Which of 9 films with (100) faces has a density of states near the Fermi level of 1.27 states/eV per atom, within 0.05 states/eV per atom? The density of states near the Fermi level is calculated with PBEsol in the unnamed code, one candidate at a time.

The table below lists the mean nearest-neighbour distance of each candidate, taken from earlier calculations.

\begin{tabular}{lrrr}
\hline
candidate & crystal structure & film & mean nearest-neighbour distance (Å) \\
\hline
YPd2Ge2(100) & I4/mmm & 8.4 Å & 2.560 \\
LaYMg4Zn4(100) & – & 9 Å, Y at the surface & 2.702 \\
Gd2CuO4(100) & I4/mmm & 5.8 Å & 2.068 \\
Ni2PtRu3(100) & Pmma & 5.6 Å & 2.510 \\
ThOsSi3(100) & I4mm & 10.5 Å & 2.496 \\
LaCeMg4Zn4(100) & – & 9 Å, Ce at the surface & 2.711 \\
Co2Ru5B14(100) & – & 10 Å, Co at the surface & 1.875 \\
Hf2TiN3(100) & P2\_1/m & 10.8 Å & 2.101 \\
ZrTa5Nb(100) & – & 10 Å, Zr at the surface & 2.781 \\
\hline
\end{tabular}

Guiding the choice here is a trend from earlier results for films with (100) faces, in which a larger mean nearest-neighbour distance mostly comes with a higher density of states near the Fermi level.

For the first candidate, ThOsSi3(100), the result is 0.42 states/eV per atom. LaCeMg4Zn4(100) follows, as its mean nearest-neighbour distance of 2.711 Å is larger and the last result was too low. The result is 1.55 states/eV per atom. A straight line through the last two results puts the target at a mean nearest-neighbour distance of about 2.658 Å. Of those left, LaYMg4Zn4(100) comes nearest (2.702 Å), and it gives 0.73 states/eV per atom. After three runs, no crystal matching the target of 1.27 states/eV per atom was found. The results and the search rule place the required mean nearest-neighbour distance between 2.702 Å and 2.711 Å. No remaining candidate lies in this interval. Closest so far: LaCeMg4Zn4(100), with 1.55 states/eV per atom.